The volume per atom of Ni3Pt (R-3m) depends on the biaxial strain in the (0001) plane. We look for the biaxial strain in the (0001) plane at which it equals 12.452 Å³, within 0.020 Å³. All runs use MACE-MPA-0 in MACE 0.3.16. The calculations are limited to the settings -2.25, -1.5, -0.75 and 0 %.

The first run is at -0.75 %. It gives 12.334 Å³. Physics helps here: stretching a crystal usually gives it more volume. The current value is too low. So we move to 0 %. Its result is 12.448 Å³. That is close enough to 12.452 Å³. No further run is needed.